# A search among crystals of two elements for a given maximum zone-centre phonon frequency without LO shift

This search looks among 13 crystals of two elements for one with a maximum zone-centre phonon frequency without LO shift of 267 cm⁻¹, within 10 cm⁻¹. Candidates are calculated one by one with PBE in the unnamed plane-wave code.

Earlier calculations report the volume per atom for all candidates. The values are collected in the following table.

| candidate | structure | volume per atom (Å³) |
|---|---|---|
| GePb2 | I-4m2 | 36.85 |
| SiC | zinc blende | 10.50 |
| SiSn | Pmma | 27.71 |
| GeSn | wurtzite | 29.96 |
| MgNi | CsCl type | 14.16 |
| YZn | CsCl type | 22.94 |
| Mg3Bi2 | P-3m1 | 28.63 |
| CsF | rock salt | 28.62 |
| MgCd3 | P6_3/mmc | 21.93 |
| PtSn | NiAs type | 20.88 |
| NiRu3 | P-6m2 | 13.20 |
| Al3Ir | P6_3/mmc | 14.60 |
| Sc3Tl | Cu3Au type | 23.34 |

For crystals of two elements, earlier results link the volume per atom and the maximum zone-centre phonon frequency without LO shift. A larger volume per atom mostly means a lower maximum zone-centre phonon frequency without LO shift. The choice of candidates follows this rule.

1. For Mg3Bi2, the first candidate, the calculated maximum zone-centre phonon frequency without LO shift is 225 cm⁻¹.
2. The value falls short of the target. CsF, whose volume per atom is smaller at 28.62 Å³, is calculated next. It gives 99 cm⁻¹.
3. For CsF, the value moved away from the target. The rule of thumb fails here, and the volume per atom alone does not decide the result. The search continues. Since the value is too low, we move to a smaller volume per atom. The candidate is PtSn (20.88 Å³), which gives 178 cm⁻¹.
4. By a linear estimate, the target needs a volume per atom of about 12.16 Å³. Among the remaining crystals, NiRu3 is closest at 13.20 Å³. Its result is 267 cm⁻¹.

This matches the target of 267 cm⁻¹. The search stops with this crystal.